This search uses HSE06+D3 in VASP 6.6.1 to calculate the effective hole mass of 13 crystals that contain oxygen, one at a time, until one comes to 2.97 mₑ within 0.08 mₑ.

Each candidate's band gap is available from earlier work, summarised here:

| candidate | structure | band gap (eV) |
|---|---|---|
| CO2 | Cmce | 8.33 |
| Ba3PbO4 | Amm2 | 2.71 |
| TiN2O6F2 | P-3m1 | 3.01 |
| HgO | Pnma | 2.59 |
| AsOF | Cc | 5.54 |
| BaPb3O4 | Pm | 2.91 |
| H6C8O | P2_1 | 3.67 |
| TiAs2O6F2 | P-3m1 | 4.28 |
| H15C14SO | P-1 | 1.59 |
| SeCO | R3m | 5.30 |
| H3C4S2NO | P-1 | 1.99 |
| TiP2O6F2 | P-3m1 | 4.13 |
| BaO | rock salt | 3.28 |

For crystals that contain oxygen, earlier data suggest the band gap and the effective hole mass mostly rise together: a larger band gap usually means a larger effective hole mass. This steers the search.

The first candidate is AsOF, with an effective hole mass of 1.63 mₑ. Too low, so the next pick has a larger band gap. That is CO2, at 8.33 eV, and it comes out at 2.99 mₑ. That is a match, which ends the search after two runs.